This part of the data set records a search for the strain along [001] under uniaxial stress that brings the mean nearest-neighbour distance of TaFePb2O6 (Pmm2) to 2.044 Å, to within 0.001 Å, using calculations with MACE-MPA-0 in MACE. The settings available for runs are -1, 0, +1 and +2 %, and each run uses exactly one of them.

The first run, at 0 %, gives 2.052 Å.

The result is too high, but one run cannot show which way the setting should change, so the next calculation is done at +2 %. It gives 2.044 Å. As this lies within the tolerance of the target, the search ended at this point.